### Which strain along [0001] under uniaxial stress gives TiTaCo8Cu2 (R3m) the mean nearest-neighbour distance we want

So for TiTaCo8Cu2 (R3m), we're looking for the strain along [0001] under uniaxial stress where the mean nearest-neighbour distance comes out at 2.4172 Å, within 0.0020 Å. The runs are PBEsol, done in the unnamed code. The choices are -3, -2, -1 and 0 %. Those are the only settings we can run.

The first run is at 0 %, and it gives 2.4223 Å. So far the value is too high. We know that stretching a crystal usually moves its atoms apart. So the next setting is −1 %. It gives 2.4128 Å. Between −1 % and 0 % there is nothing else to try. The target 2.4172 Å lies between them, yet both results miss the tolerance. We report −1 %, with 2.4128 Å, as the closest. A straight line between the two suggests −0.5 %.